You want to know what thickness of a film with (11-20) faces brings the ionisation energy of Sr2H3I (P-3m1) to 4.04 eV, give or take 0.02 eV. I find out with LDA in VASP. Before these calculations, PBE serves to relax the crystal structures. Keep in mind that the setup allows 4.2, 6.4, 8.5 and 10.6 Å and nothing else.

Starting at 6.4 Å, I get a value of 4.11 eV. The value is too high. With only one run I cannot tell the direction, so I try 4.2 Å next and get 4.76 eV.

Since the last step moves away from the target, I run 8.5 Å instead and get 4.05 eV. This lies within the tolerance, so I stop the search.